**Finding the strain along [110] under uniaxial stress that gives Ta3W3N4 (P4mm) a chosen uniaxial stress**

Task: find the strain along [110] under uniaxial stress that brings the uniaxial stress of Ta3W3N4 (P4mm) to −6.52 GPa. The result may deviate by 0.60 GPa. We compute with r2SCAN in VASP. Only the following settings can be computed: -1, -0.5, +0.5 and +1 %.

At +1 %, the first run yields 5.97 GPa. The value so far is too high. We know that more stretching needs more tensile stress. The next setting is therefore +0.5 %. It gives 3.05 GPa. A straight line through the last two runs reaches the target at about −1.14 %. The nearest available setting is −1 %. It gives −6.62 GPa. The result is close enough to −6.52 GPa. No further run is needed.